The question here is at which biaxial strain in the (0001) plane the effective hole mass of TiSiC2 (P6_3mc) reaches 0.416 mₑ, within 0.020 mₑ. Calculations with r2SCAN in Quantum ESPRESSO answer it. The structures were not relaxed with the same method. That step had been done with PBEsol beforehand. One thing to be aware of is that the setting cannot be varied freely. Runs are possible at -3, -2, -1 and 0 % and at no other values.

Starting at 0 %, the value is 0.822 mₑ. Starting at an extreme setting has a useful consequence here: the value was too high, so every remaining candidate lies on the same side. The next run used -2 % and returned 0.482 mₑ. The value moved toward the target, though not far enough. Going further, to -3 %, gives 0.403 mₑ. That is close enough to 0.416 mₑ, so no further runs were needed.